For ZnCdSeS (P3m1), the strain along [0001] under uniaxial stress is varied until the minimum direct gap is within 0.010 eV of 1.113 eV. The runs use LDA in VASP. Only the following settings can be computed: -3.6, -2.4, -1.2 and 0 %.

The first run, at 0 %, gives 1.079 eV. Starting from an extreme setting gave a value that is too low. That leaves settings on one side only, and the next run, with -1.2 %, gives 1.136 eV. Between -1.2 % and 0 % no further setting is available, and the target of 1.113 eV falls between their results. Neither is close enough. -1.2 % comes nearest with 1.136 eV. A linear estimate puts the target at roughly -0.7 %.